Goal: find, among 15 crystals of three elements, a crystal with a bulk modulus of 73 GPa, within 5 GPa. We run SevenNet-0+D3(BJ) in SevenNet 0.13.0 on one candidate at a time. For each candidate, the mean nearest-neighbour distance is already known from earlier calculations, as shown in the table.

| candidate | mean nearest-neighbour distance (Å) |
|---|---|
| RbKS (P4/nmm) | 3.17 |
| Al3Ga4As7 (C2) | 2.45 |
| Ga2TeSe (P-6m2) | 2.50 |
| ScIn3O6 (P-3m1) | 2.13 |
| Bi4TeSe5 (Cm) | 2.91 |
| LiInO2 (P4_12_12) | 1.97 |
| TaBi3O7 (P-1) | 2.11 |
| Sb8Se3S9 (Pm) | 2.60 |
| In2SeS (P-3m1) | 2.60 |
| CdH2O2 (Cm) | 1.24 |
| CsRbS (P4/nmm) | 3.27 |
| Sn2Se3S (C2/m) | 2.68 |
| YScN2 (P4/mmm) | 2.35 |
| KTaO3 (R-3) | 2.08 |
| CaHfBr6 (Pmma) | 2.80 |

Looking at earlier results for crystals of three elements, we see that a larger mean nearest-neighbour distance usually comes with a lower bulk modulus. That tells us where to look.

Our first calculation is for YScN2, and it gives 196 GPa. The value being too high, the search turns to CsRbS, which has a larger mean nearest-neighbour distance (3.27 Å). Its calculated value is 16 GPa. A linear estimate from the last two runs points to a mean nearest-neighbour distance of around 2.98 Å. So next is Bi4TeSe5, at 2.91 Å, and the result is 37 GPa. Too low. Next is Sb8Se3S9, whose mean nearest-neighbour distance is smaller at 2.60 Å, and it gives 30 GPa. So Sb8Se3S9 took us further from the target, even though mean nearest-neighbour distance said otherwise. Mean nearest-neighbour distance is only a rough guide, and the search continues. Since the result is below the target, we pick Al3Ga4As7 with its smaller mean nearest-neighbour distance of 2.45 Å. That gives 68 GPa. That's on target: Al3Ga4As7 gives 68 GPa, and it took five runs in total.